Which of 10 crystals that contain gallium has a volume per atom of 22.745 Å³, within 0.600 Å³? We calculate the volume per atom with PET-MAD-S 1.6 in UPET, one candidate at a time. The table below gives the known mean atomic mass of each candidate.

```
candidate,structure,mean atomic mass (u)
GaAg2BS4,I-4,53.06
ScGaBN3,P3m1,27.92
Ga4InSb3P2,R3m,82.09
GaAl3As4,Pm-3m,56.29
GaInBi2O6,P-6m2,69.85
AlGa2SbAs2,Imm2,73.01
Ga3AsN2,Cmc2_1,52.02
GaAuSe2,P3m1,106.16
GaAgSeS,I2_12_12_1,72.16
ScGa3O6,Cm,35.01
```

Earlier results for crystals that contain gallium link the two properties: a higher mean atomic mass mostly comes with a larger volume per atom. This holds for crystals that contain gallium, and we use it to guide the choice.

Our first calculation is for Ga4InSb3P2. It gives 26.447 Å³.

We are above the target. So we look for a lower mean atomic mass. GaInBi2O6, at 69.85 u, gives 14.325 Å³.

Using a straight line through the last two results, we aim for a mean atomic mass near 78.35 u. The best match left is AlGa2SbAs2, at 73.01 u. It gives 24.869 Å³.

That is too high. So next we pick a crystal with a lower mean atomic mass: GaAgSeS, at 72.16 u. It gives 23.083 Å³.

It meets the target within the tolerance. We have found our crystal.